# Pressure and the density of ZnS (R3m)

Question: at which pressure does the density of ZnS (R3m) reach 4.22 g/cm³, within 0.01 g/cm³? Calculations with Stillinger-Weber in LAMMPS 22 Jul 2025 answer it. The set of possible settings is fixed. It consists of 0, 3, 6 and 9 GPa.

Start at 0 GPa. Result: 4.10 g/cm³.

Because pressure raises the density and the current value is too low, the next setting to try is 3 GPa. This yields 4.22 g/cm³. The tolerance is met. The search stops here.